The task: find the biaxial strain in the (001) plane at which SrTi2PbO6 (I-42m) has a density of 6.71 g/cm³, within 0.01 g/cm³. We calculate with PET-OMAD-S in UPET 0.3.1. Here the calculation accepts only a few settings, namely -1, -0.5, 0, +0.5 and +1 %.

The first run, at −1 %, gives 6.87 g/cm³. The value so far is too high. Since stretching a crystal usually lowers its density, we move to −0.5 %, which gives 6.83 g/cm³. If we draw a straight line through the last two results, it hits the target near +1.00 %. At +1 %, the nearest setting, we obtain 6.71 g/cm³. That meets the target: at +1 % the value is 6.71 g/cm³.